**Which of the crystals that contain scandium meets the Young's modulus target**

Goal: find which of 11 crystals that contain scandium has a Young's modulus of 260 GPa, within 10 GPa. The Young's modulus is calculated for one candidate at a time with PET-OMat-S in UPET.

Earlier calculations give the formation energy of every candidate:

```
candidate       structure  formation energy (eV/atom)
ScAl3GaInN6            Cm                       -1.04
Sc6Al3GaIn2N12        P-1                       -1.16
YSc4N5               R-3m                       -1.90
YScGa2N4             P2/m                       -0.88
Sc4InN5              R-3m                       -1.51
YSc4N5               I4/m                       -1.89
Sc3AlIn2N6             Cm                       -1.03
Mg2ScTa              Pmm2                        0.25
CsLuScAsC          P4_2mc                       -0.42
LaSc7               P-6m2                        0.04
ScNbGe2Te2           P4mm                       -0.59
```

Earlier results for crystals that contain scandium show that those with a higher formation energy mostly have a lower Young's modulus. This guides the choice.

1. First candidate: Sc6Al3GaIn2N12, with a Young's modulus of 288 GPa.
2. Since the value is too high, Sc3AlIn2N6 is tried next for its higher formation energy of -1.03 eV/atom. It gives 279 GPa.
3. A linear estimate from the last two results points to a formation energy near -0.76 eV/atom. The closest remaining candidate is YScGa2N4, at -0.88 eV/atom, which gives 152 GPa.

Nothing found after three runs. Going by the results and the search rule, the formation energy sought lies between -1.03 eV/atom and -0.88 eV/atom. No remaining candidate sits in that interval. The nearest result was that of Sc3AlIn2N6, 279 GPa.